Searching among crystals that contain fluorine for a given band gap

Calculations with GLLB-SC, carried out in GPAW for one candidate after another, are used to find which of 12 crystals that contain fluorine has a band gap of 14.60 eV within 0.40 eV. Geometries were taken from an earlier relaxation with r2SCAN.

For every candidate the mean atomic mass is known in advance. The values are given below.

```
candidate   structure  mean atomic mass (u)
SnPbI2F2         P4mm                   103
CsTlF3          Fm-3m                    79
Ti4Pb2O9F2       C2/m                    46
BiCl2F         P4/mmm                    75
BaTeF6           Fdd2                    47
K2GeF6          Fm-3m                    29
K3InF6          Fm-3m                    35
BeF2           P3_121                    16
BaAlBO3F2       P-62c                    33
Y3CF5           P-62m                    42
Mg6CdHgF16       C2/m                    32
Rb2SiF6         Fm-3m                    35
```

Among crystals that contain fluorine, a higher mean atomic mass has mostly gone together with a smaller band gap in earlier results, and the search makes use of this. The search starts with Rb2SiF6. Its band gap is 13.52 eV. With the last value too low, K2GeF6 is taken next, as its mean atomic mass (29 u) is lower. The calculation yields 10.91 eV. Against expectation, the calculation for K2GeF6 leads away from the target. Since the mean atomic mass does not account for everything, more candidates have to be tried. Being too low, the value points to a lower mean atomic mass. Accordingly, BeF2 (16 u) is calculated next, giving 14.74 eV. With this result inside the tolerance, the search among the crystals stops here.